## Selecting from crystals of space group P3m1 by minimum direct gap

Among 8 crystals of space group P3m1, we look for one with a minimum direct gap of 1.5 eV within 0.1 eV. PBE+D3(BJ) calculations in GPAW 26.7.0 with local orbitals handle one candidate after the other.

The following table gives the known mean atomic mass for all candidates.

```
candidate   mean atomic mass (u)
Ga2In2SeS3                  68.0
GaInTeSe                    97.8
AlGa2InSe4                  74.6
GaIn3Se2S2                  79.5
AlGa2InS4                   51.2
In2SeS                      85.2
SiSeS                       46.4
AlGa2InTe4                  99.0
```

For crystals of space group P3m1, earlier results link a higher mean atomic mass to a smaller minimum direct gap in most cases, and the choice of the next candidate follows this trend.

For AlGa2InTe4, the first candidate, the calculation yields 0.6 eV. That is too low, so the next candidate has a lower mean atomic mass: AlGa2InS4, at 51.2 u. It gives 1.5 eV. This is the crystal the search looks for, so the search stops.